To find the biaxial strain in the (010) plane at which ScInCu2O4 (C2/m) has a minimum direct gap of 1.37 eV (within 0.01 eV), I ran LDA calculations in CP2K. The set of possible settings is fixed: -4.5, -3, -1.5 and 0 %.

A first calculation at −1.5 % returns 1.28 eV.

The result lies below the target, so a second point is needed to find the direction. At 0 % the value is 1.19 eV.

Linearly, the last two runs point to about −3.0 %. The nearest setting is −3 %, and the calculation there gives 1.34 eV.

The last step went the right way but not far enough, so the next run is at −4.5 %, further along. It gives 1.37 eV.

That is within the tolerance, so the search stops here.